The task is to locate the share of Cd replaced by Hg for which the lattice parameter c of CdS (wurtzite) equals 6.7375 Å, with a tolerance of 0.0010 Å. All runs use Stillinger-Weber in LAMMPS. Calculations are available only at 0, 33.3, 66.7, 83.3 and 100 %, so the question can be answered only for these settings.

For the first run, at 83.3 %, the value obtained is 6.7599 Å. With the result above the target and no direction yet known, a second run at 66.7 % is needed. It gives 6.7551 Å. A linear estimate based on the last two results gives about 6 %. At 0 %, the nearest available setting, the value is 6.7375 Å. This lies within the tolerance, and the search ends.